Using VASP 6.6.1 and LAK, the density of states near the Fermi level is calculated for candidates from a set of 8 crystals of space group Cmmm that contain aluminium, one at a time, until a value within 0.007 states/eV per atom of 0.443 states/eV per atom is found. The following table gives the mean atomic mass of every candidate, which is available in advance.

\begin{tabular}{lr}
\hline
candidate & mean atomic mass (u) \\
\hline
Al4Ni3Ag & 48.98 \\
Al4Sb3As & 68.52 \\
VAl & 38.96 \\
TiAl3 & 32.20 \\
TaAl3 & 65.47 \\
NbAl3 & 43.46 \\
Al4Ni3Pt & 59.89 \\
Ta3AlC4 & 77.23 \\
\hline
\end{tabular}

Selection rule, valid for crystals of space group Cmmm that contain aluminium: a higher mean atomic mass mostly indicates a lower density of states near the Fermi level, according to earlier results. For VAl, the first crystal calculated, the density of states near the Fermi level comes out as 0.609 states/eV per atom. Above target. Selecting a higher mean atomic mass: TaAl3, mean atomic mass 65.47 u, result 0.443 states/eV per atom. This crystal meets the criterion, which concludes the search.